We searched for the biaxial strain in its plane that brought the ionisation energy of Hf4PtTeSeS8 (single layer) to 5.175 eV, to within 0.010 eV, using PBE calculations in VASP. Only a fixed set of settings was available for the simulations: 0, +0.75, +1.5 and +2.25 %.

A first calculation at +2.25 % yielded 5.332 eV. Since the first run, at one end of the settings, had landed too high, the remaining candidates all lay on one side of it. The calculation at +1.5 % followed and returned 5.260 eV.

A linear estimate from the last two runs put the target near +0.61 %, so the run was made at +0.75 %, the closest setting available. It gave 5.180 eV. This matched 5.175 eV closely enough, and the search was complete.